### Band gap across crystals that contain caesium: searching for a target value

We have 9 crystals that contain caesium and want the one whose band gap is 2.5 eV, give or take 0.1 eV. Each candidate is calculated separately with PBEsol in VASP. Before these calculations, the structures had been relaxed with a different method, r2SCAN.

The table below gives the known mean atomic mass of each candidate.

```
candidate  structure  mean atomic mass (u)
Cs2PdI6       I4/mmm                 126.0
Cs2TaAgS4       Fddd                  85.4
Cs2MnS2         Ibam                  77.0
Cs3TaO8        I-42m                  59.0
Cs2RbBiF6      Fm-3m                  67.4
CsGeCl3          R3m                  62.4
CsCSN           Pnma                  47.7
CsLiZnF4      P4/mmm                  40.2
CsMnI3      P6_3/mmc                 113.7
```

For crystals that contain caesium, previous results suggest that the mean atomic mass and the band gap tend to move in opposite directions. So a candidate with a higher mean atomic mass is likely to have a smaller band gap.

1. Starting with Cs2RbBiF6, the result is 4.7 eV.
2. Too high. A higher mean atomic mass should help, so CsMnI3 is next, with a mean atomic mass of 113.7 u, and it gives 1.8 eV.
3. The result is below the target, so I moved to a crystal with a lower mean atomic mass, namely Cs2TaAgS4 (85.4 u). That gives 2.5 eV.

So this crystal is the one, found after three runs.